Identification of a crystal with a prescribed density among crystals of space group C222

To identify which of 10 crystals of space group C222 reaches a density of 5.0 g/cm³ within 0.1 g/cm³, the density is calculated candidate by candidate with MACE-MPA-0 as implemented in MACE. The mean atomic mass is already known for each candidate and is listed in the following table.

```json
[
  {"candidate": "Sc2NbVAl4Sb4", "mean atomic mass (u)": 69.1},
  {"candidate": "GaIn2Sb3", "mean atomic mass (u)": 110.8},
  {"candidate": "Al8Cu2PtRu", "mean atomic mass (u)": 53.3},
  {"candidate": "Al8Cu3Ag", "mean atomic mass (u)": 42.9},
  {"candidate": "HfTi3O8", "mean atomic mass (u)": 37.5},
  {"candidate": "HfTiTa2O8", "mean atomic mass (u)": 59.7},
  {"candidate": "Ti2SnO6", "mean atomic mass (u)": 34.5},
  {"candidate": "ZrHf2TiO8", "mean atomic mass (u)": 52.0},
  {"candidate": "Hf2CoIr3Si4", "mean atomic mass (u)": 110.5},
  {"candidate": "Al8CoCu2Pt", "mean atomic mass (u)": 49.7}
]
```

Earlier results indicate that, within crystals of space group C222, the density mostly rises with the mean atomic mass: those with a higher mean atomic mass have a higher density. The search was directed on this basis. A value of 6.3 g/cm³ is found for the first candidate, ZrHf2TiO8. The value is too high, and HfTi3O8, having a lower mean atomic mass of 37.5 u, is therefore examined. It gives 5.0 g/cm³. This crystal is therefore the one that was sought, and the search was concluded after two runs.